### Screening of films that contain silicon for a specified ionisation energy

Among 11 films that contain silicon, a crystal with an ionisation energy of 4.902 eV, within 0.070 eV, was sought by calculating the ionisation energy of one candidate after another with PBE in VASP 6.6.1. The band gap of each candidate is known from earlier calculations and is listed in the following table.

| candidate | crystal structure | film | band gap (eV) |
|---|---|---|---|
| Si4GeSn(100) | Imm2 | 4.0 Å, H-capped | 1.52 |
| SiSn(100) | Pmma | 4.2 Å, H-capped | 1.74 |
| SiGeSn2(110) | Imm2 | 8.3 Å, H-capped | 1.08 |
| Si2GeC(100) | Pmn2_1 | 8.4 Å | 0.32 |
| LaNbSi2O8(100) | I-4m2 | 6.9 Å | 2.47 |
| SiGe3Sn2(11-20) | P3m1 | 4.2 Å, H-capped | 1.63 |
| Ga2SiGeO7(010) | Cm | 4.1 Å | 0.56 |
| SiGe2(100) | Pmn2_1 | 8.0 Å, H-capped | 1.26 |
| Si3Ge2Sn(11-20) | P3m1 | 6.1 Å, H-capped | 1.46 |
| SiGe3(11-20) | P3m1 | 12.0 Å, H-capped | 0.89 |
| Al8SiGeC4(11-20) | – | 7 Å, Ge at the surface | 0.27 |

The choice was guided by earlier results for films that contain silicon, in which a larger band gap usually accompanied a higher ionisation energy.

For Ga2SiGeO7(010), the first crystal calculated, the ionisation energy is 6.133 eV.

As the value is above the target, Al8SiGeC4(11-20) is chosen next for its smaller band gap of 0.27 eV, and it gives 4.174 eV.

The straight line connecting the two most recent results reaches the target at a band gap of about 0.38 eV, so Si2GeC(100), with 0.32 eV, is calculated next. It gives 4.867 eV.

This crystal is therefore the one that was sought, and the search ended there.